### Setting the density of Li2SiPb (P6_3/mmc) through the pressure

For Li2SiPb (P6_3/mmc), we look for the pressure giving a density of 4.82 g/cm³, accepting results within 0.02 g/cm³. The calculations use CHGNet 0.3.0 in the chgnet package. Calculations can be carried out only at 0, 0.5, 1 and 2 GPa, so any answer is restricted to these settings.

A first calculation at 2 GPa returns 5.15 g/cm³. At this point the result is too high. It is known that pressure raises the density, so the search moves to 1 GPa, obtaining 5.00 g/cm³. The last two runs, joined by a straight line, point to about -0.20 GPa. Running at the nearest available setting, 0 GPa, gives 4.82 g/cm³. The result is close enough to 4.82 g/cm³, and the search stops here after three runs.